Which biaxial strain in the (0001) plane puts the density of Al4CoNi3 (R-3m) at 6.23 g/cm³, allowing 0.02 g/cm³ either way? Runs with PBEsol in GPAW provide the answer. The calculations could be run only at -1.5, 0, +1.5 and +3 %.

We start at 0 %. The result is 6.09 g/cm³.

A known effect guides the next step: stretching a crystal usually lowers its density. The value so far is too low. So the search moves to -1.5 %. That run gives 6.22 g/cm³.

That does it. The run at -1.5 % gives 6.22 g/cm³, and the target is reached after two runs.